The search here runs through 11 crystals that contain lithium, looking for an effective hole mass of 0.28 mₑ within 0.02 mₑ. Each candidate is calculated in turn with PBE, using Elk. These values rest on structures that had already been relaxed with a different method, PBEsol.

The table below lists the band gap of each candidate, taken from earlier calculations.

```
candidate,band gap (eV)
LiAlO2 (R-3m),6.463
Li2Te (antifluorite),2.466
Li3Bi (Fm-3m),0.378
Li3Sb (Fm-3m),0.722
Li3P (P6_3/mmc),0.678
LiI (rock salt),4.362
Li2S (antifluorite),3.373
BaLi2Se2 (I4/mmm),1.644
Li3P (Fm-3m),1.528
Li2ZrN2 (P-3m1),1.750
LiAgS (half-Heusler),0.560
```

Earlier results for crystals that contain lithium show that those with a larger band gap mostly have a larger effective hole mass as well, which helps guide the choice.

To begin, Li3Bi is calculated. Its effective hole mass is 0.21 mₑ. To bring the value up, a crystal with a larger band gap is chosen: Li3P (P6_3/mmc), at 0.678 eV. It gives 0.66 mₑ. Too high, then. Next is LiAgS, whose band gap of 0.560 eV is smaller, and it yields 0.30 mₑ. This crystal fits, and the search ends here.